# A target density of states near the Fermi level among crystals with the cubic Laves structure

Here are 10 crystals with the cubic Laves structure. We want one whose density of states near the Fermi level comes to 0.876 states/eV per atom, within 0.030 states/eV per atom. Candidates are calculated one after another with r2SCAN+rVV10 in VASP 6.6.1.

The following table shows the volume per atom of each candidate. These values come from earlier calculations.

```
candidate  volume per atom (Å³)
ScNi2                    13.300
CaRh2                    17.478
CaIr2                    17.742
ZrCo2                    13.224
CaPd2                    18.646
ZrCr2                    14.778
CaPt2                    18.565
SrPd2                    20.012
ZrMo2                    18.182
ZrV2                     16.312
```

Among crystals with the cubic Laves structure, a larger volume per atom usually goes with a lower density of states near the Fermi level. The search uses this as a guide.

1. We start with CaPd2. The calculation gives 0.511 states/eV per atom.
2. The result is too low. The next pick is ZrV2, with a smaller volume per atom of 16.312 Å³. It returns 2.016 states/eV per atom.
3. A linear estimate from the last two results points to a volume per atom near 18.080 Å³. The closest remaining candidate is ZrMo2, with 18.182 Å³. Its result is 0.515 states/eV per atom.
4. Following a straight line through the last two points leads to a volume per atom of about 17.732 Å³. Among the remaining crystals, CaIr2 is closest, at 17.742 Å³. It yields 0.895 states/eV per atom.

That result is close enough to the target of 0.876 states/eV per atom. The search ends with this crystal.